At which share of Ti replaced by Zr does the lattice parameter a of TiO2 (I4_1/amd) come to 3.9123 Å, within 0.0300 Å? I tried to answer this with rigid-ion Morse calculations in LAMMPS. The settings available to me were limited to 0, 25, 50, 75 and 100 %.

The first calculation, at 100 %, comes out at 4.0888 Å. At the edge of the available range, the first setting gives a value above the target. The search is thus restricted to one side. Setting 75 % is tried next and yields 4.0224 Å. Fitting a straight line to the last two runs points to about 34 %. The nearest setting, 25 %, gives 3.8382 Å. By a straight line through the last two points, the target should lie around 45 %. At 50 %, the nearest setting, the result is 3.9713 Å. In the end no setting did the job. 25 % and 50 % are neighbours in the range, and the target of 3.9123 Å lies between their results, but neither lands within the tolerance. The closer of the two is 50 %, with 3.9713 Å. A straight line between them would reach the target at about 39 %.